Among 12 crystals of space group Pm-3m, a crystal with a shear modulus of 26.53 GPa, to within 5.00 GPa, was sought. Candidates were calculated one after another with PET-MAD-S 1.6, using UPET. For each candidate, the volume per atom obtained in earlier calculations is listed in the table that follows.

```
candidate    volume per atom (Å³)
Sn4Te3Se                   31.352
ThY3N4                     15.414
Y3InP4                     22.731
Zr3InN4                    12.331
Li4Mg8Ga3Ag                17.987
Y3GaP4                     22.176
Y3AlP4                     21.921
Sb                         29.267
Y3TlP4                     23.267
Y4PTe3                     27.623
Nb3WC4                     11.088
Sc4CN3                     11.579
```

For crystals of space group Pm-3m, previous results indicated that the volume per atom and the shear modulus mostly moved in opposite directions, those with a larger volume per atom having a lower shear modulus. This informed the selection.

1. The first candidate was Y3AlP4, whose shear modulus came out as 49.81 GPa.
2. As the value exceeded the target, the next candidate was Y3TlP4, whose volume per atom was larger at 23.267 Å³. The result was 40.61 GPa.
3. A straight line through the last two results put the target at a volume per atom of about 25.327 Å³. Of the candidates left, Y4PTe3 came nearest, at 27.623 Å³, and it gave 27.26 GPa.

This result identified the crystal that had been sought, after three runs.